Finding the biaxial strain in its plane at which HfMoTe4 (single layer) reached the mean nearest-neighbour distance we wanted

What we set out to find was the biaxial strain in its plane that brought the mean nearest-neighbour distance of HfMoTe4 (single layer) to 2.752 Å within 0.001 Å, using PBEsol calculations in GPAW. Only the settings -0.8, 0, +0.8 and +1.6 % are admissible for the calculations.

At 0 %, the starting point, the calculation gave 2.756 Å. At this point the value was too high. We knew that stretching a crystal usually moves its atoms apart, so we moved to -0.8 %, which gave 2.752 Å. That landed within the tolerance, which ended the search.